Search over biaxial strain in the (0001) plane for the density of states near the Fermi level of EuAl2Si2 (P-3m1)

At which biaxial strain in the (0001) plane does the density of states near the Fermi level of EuAl2Si2 (P-3m1) reach 1.330 states/eV per atom, within 0.010 states/eV per atom? Calculations with PBEsol in VASP answer this. Values are available at 0, +1.2, +2.4 and +3.6 %. Other settings have no entries.

We start at 0 %. This gives 1.154 states/eV per atom.

The first run used a setting at one end of the range. Its result was too low. Only settings on one side are left. The next run uses +2.4 % and gives 1.323 states/eV per atom.

This is close enough to 1.330 states/eV per atom. The search is complete.